Among 11 crystals that contain gallium, one is wanted with an effective electron mass of 0.115 mₑ, give or take 0.010 mₑ. The effective electron mass comes from LDA calculations in CP2K 2026.2, run for one candidate at a time.

Earlier calculations already give the band gap for every candidate, as listed here.

| candidate | band gap (eV) |
|---|---|
| Ga2Se3S2 (Cm) | 0.9 |
| YScGaInN4 (P2/m) | 1.5 |
| MgAlGaO4 (R3m) | 3.0 |
| Al2Ga4As3P3 (Cm) | 1.1 |
| AlGa2SbP2 (Imm2) | 0.7 |
| Ga2In4AsP5 (Cm) | 0.6 |
| Al2Ga3As5 (R3m) | 0.8 |
| Ga4AsP3 (R3m) | 1.2 |
| AlGa2P3 (P3m1) | 1.4 |
| Al2GaInSb4 (Pmm2) | 0.5 |
| GaPO4 (Pnma) | 3.8 |

The choice here is guided by earlier results for crystals that contain gallium, where a larger band gap has mostly come with a larger effective electron mass.

The first candidate is AlGa2SbP2, and its effective electron mass comes out as 0.169 mₑ.

Too high. Moving to a smaller band gap, the next choice is Al2GaInSb4 (0.5 eV), which yields 0.121 mₑ.

That is close enough to 0.115 mₑ, which makes this the crystal the search was after.